The runs below search 14 films with (100) faces for one with an ionisation energy of 5.13 eV, within 0.20 eV. Candidates are taken in turn, and each is calculated with vdW-DF-C09 in SIESTA. Structural relaxation was done in a separate, earlier step with PBEsol, and the values here were computed on the resulting structures.

For each candidate, the band gap is already available from earlier calculations and is collected in the table that follows.

| candidate | crystal structure | film | band gap (eV) |
|---|---|---|---|
| In2O3(100) | Pbcn | 8.0 Å | 1.209 |
| YNbO4(100) | P2_1 | 5.1 Å | 2.680 |
| Sc4AlN5(100) | I4/m | 13.9 Å | 0.421 |
| Al2Ga2P3Cl3(100) | C2 | 20.5 Å | 1.243 |
| MgSiO3(100) | – | 12 Å, O at the surface | 4.529 |
| Ga3AsP2(100) | I-4m2 | 7.8 Å | 1.046 |
| Mg2Si2SO5(100) | – | 12 Å, S at the surface | 2.525 |
| RbLiSe(100) | P4/nmm | 16.0 Å | 2.237 |
| Mg2Si2SeO5(100) | – | 12 Å, Se at the surface | 0.835 |
| CuAgS(100) | Cmcm | 3.9 Å | 2.595 |
| SiGeO4(100) | P-42_1m | 8.6 Å | 2.786 |
| VSnO4(100) | Cmmm | 13.0 Å | 0.255 |
| AlGa2SbAs2(100) | Pmn2_1 | 4.1 Å | 1.552 |
| SnPb3Te2Se2(100) | C2/m | 14.4 Å | 0.384 |

The choice of candidates followed a trend seen in earlier results for films with (100) faces, where a larger band gap mostly comes with a higher ionisation energy.

1. Calculating In2O3(100) first yields an ionisation energy of 5.91 eV.
2. Being above the target, this calls for a smaller band gap. The next candidate is therefore Sc4AlN5(100), whose band gap of 0.421 eV leads to 3.50 eV.
3. A straight line through the last two results puts the target at a band gap of about 0.954 eV. Of the candidates left, Ga3AsP2(100) comes closest, with 1.046 eV, and gives 5.09 eV.

That result matches the target of 5.13 eV, so this crystal is the one that was sought.